We are looking for a crystal with a density of 2.8 g/cm³, within 0.2 g/cm³, among 9 crystals of three elements. The density of each candidate is calculated with PBE in VASP 6.6.1, one by one.

What we already know is the mean atomic mass of each crystal:

```
candidate	mean atomic mass (u)
SrLaMg6 (Amm2)	46.55
BaRhH6 (Fm-3m)	30.79
Cr2PbO3 (P-4m2)	59.86
Tl3ICl2 (P4/mmm)	135.16
Cd3SO2 (P3m1)	66.88
HfBiH2 (P-6m2)	97.37
In3Sb2As (P6/mmm)	110.48
FePb2O4 (P6/mmm)	76.32
Na2Pd2O3 (P-3m1)	43.83
```

Past results for crystals of three elements point the way, since a higher mean atomic mass in these crystals has mostly come with a higher density. Our first calculation, for Cr2PbO3, gives 7.1 g/cm³. The result is above the target, so we turn to a crystal with a lower mean atomic mass, namely BaRhH6 (30.79 u), which gives 2.9 g/cm³. The answer is BaRhH6, at 2.9 g/cm³, found in two runs.